### Finding a crystal with the wanted Young's modulus among crystals that contain selenium

Which of these 9 crystals that contain selenium has a Young's modulus of 58.7 GPa, within 1.0 GPa? I calculated the Young's modulus with Stillinger-Weber in LAMMPS 22 Jul 2025, one candidate at a time. The mean nearest-neighbour distance of each candidate is already known from earlier calculations, and I list it in the table below.

```
candidate,mean nearest-neighbour distance (Å)
Cd2HgSeS2 (I-4m2),2.5501
Zn3Te2Se (Cmc2_1),2.5480
Cd2HgSeS2 (P3m1),2.5431
Zn6Cd2Se3S5 (P3m1),2.3903
Zn4Te2SeS (Cm),2.4682
Cd5HgSe3S3 (Cm),2.5526
Cd8Te6SeS (Cm),2.6879
Zn4TeSe3 (Cm),2.4814
Zn2Hg2Te2SeS (Pmm2),2.5172
```

For crystals that contain selenium, earlier results point to a pattern: a larger mean nearest-neighbour distance usually comes with a lower Young's modulus. That is what I went by here.

1. The first candidate is Zn4Te2SeS, and its Young's modulus comes out as 87.3 GPa.
2. Too high. I moved to Cd8Te6SeS, whose mean nearest-neighbour distance is larger at 2.6879 Å, and got 58.2 GPa.

That is close enough to 58.7 GPa, so the search ends with this crystal.